Question: what strain along [11-20] under uniaxial stress gives LaYScAlO6 (R3) a mean nearest-neighbour distance of 2.0100 Å, within 0.0005 Å? Runs at several settings with PBEsol in VASP 6.6.1 answer it. The calculations are limited to -1.5, -1, -0.5 and 0 %, and no other settings are possible.

We start at 0 % and obtain 2.0198 Å. Current value: too high. Because stretching a crystal usually moves its atoms apart, the search moves toward -1 %. Result: 2.0131 Å. Drawing a straight line through the last two points puts the target near -1.46 %. We run at -1.5 %, the closest setting, and get 2.0100 Å. The result falls within the tolerance. No further runs are needed.